The task is to find the biaxial strain in the (0001) plane at which the mean nearest-neighbour distance of ZnS (wurtzite) reaches 2.282 Å, within 0.002 Å. This is answered by calculations with PBEsol+D3 in GPAW. A run may be performed at each of the settings -3, -2, -1 and 0 %, but at no other setting.

Starting at 0 %, the calculation gives 2.298 Å.

With the value too high, the choice of the next setting follows from physics: stretching a crystal usually moves its atoms apart. The run at -2 % gives 2.276 Å.

Drawing a straight line through the last two points puts the target near -1.5 %. The next run is therefore made at -1 %, the nearest available setting, and gives 2.287 Å.

The search ends without a setting that reaches 2.282 Å within the tolerance. Between the neighbouring settings -2 % and -1 % the target is crossed, but neither result is close enough. Of the two, -1 % comes closest with 2.287 Å. Interpolating linearly gives about -1.5 %.